### Searching among crystals of space group P3m1 for a given Young's modulus

The aim is to identify, among 10 crystals of space group P3m1, one with a Young's modulus of 156.5 GPa within 10.0 GPa, and to this end the candidates are calculated one at a time with PET-OMAD-S in UPET. As a starting point, the table below collects the volume per atom of each candidate, as obtained in earlier calculations.

| candidate | volume per atom (Å³) |
|---|---|
| B3P2N | 9.689 |
| In6AsPN4 | 18.776 |
| Mg3TeS2 | 25.772 |
| LaYS3 | 24.280 |
| Ti3AlN4 | 11.505 |
| Si2SnPb | 28.150 |
| MgCd2TeS2 | 27.034 |
| NbMoCN | 10.447 |
| AlB2SbP2 | 16.506 |
| Ga3SbAs2 | 24.600 |

For crystals of space group P3m1, earlier results indicate that a larger volume per atom mostly comes with a lower Young's modulus. This relation is used to direct the search.

Starting with Si2SnPb, the calculation gives a Young's modulus of 65.8 GPa. With the value too low, the next choice is LaYS3, which has a smaller volume per atom of 24.280 Å³ and gives 48.5 GPa. With LaYS3, the result moves away from the target rather than towards it, indicating that the volume per atom is not the whole story. The search continues with the remaining candidates. Because the value is below the target, In6AsPN4 is tried next, since its volume per atom of 18.776 Å³ is smaller. It returns 85.7 GPa. This falls short of the target, and the search therefore turns to a crystal with a smaller volume per atom, namely AlB2SbP2 (16.506 Å³). Its result is 154.7 GPa. This crystal thus meets the target of 156.5 GPa, which concludes the search.